# Screening crystals of space group P4mm by net spin moment per atom

Target: a net spin moment per atom of 0.50 μB, within 0.06 μB. Candidates: 9 crystals of space group P4mm. Method: SCAN in VASP 6.6.1, one calculation per candidate. The geometries come from an earlier relaxation with PBEsol.

Earlier calculations already give the density of states near the Fermi level of each candidate:

```
candidate,DOS within 0.2 eV of the Fermi level (states/eV per atom)
AlCoNiCu,0.560
BaYCuRuO5,0.436
Co2Ni3Cu3,0.691
MnCdFePb,0.481
AlCoCu2,0.460
CoNiCu2,0.687
VCdO3,0.215
MnFeCo3Ni3,0.650
Co3Pd3Sb2,0.588
```

Previous results for crystals of space group P4mm point to a simple pattern. Where the density of states near the Fermi level is higher, the net spin moment per atom is mostly larger as well, and the search follows that. Candidate one is VCdO3, and it gives 0.18 μB. Since the value falls short, we turn to BaYCuRuO5, with a higher density of states near the Fermi level of 0.436 states/eV per atom. The result is 0.00 μB. Contrary to the rule of thumb, BaYCuRuO5 moved the result away from the target. Other factors besides density of states near the Fermi level are at work, so the search continues. Since the value falls short, we turn to AlCoNiCu, with a higher density of states near the Fermi level of 0.560 states/eV per atom. The result is 0.46 μB. This crystal fits the target, and the search ends here.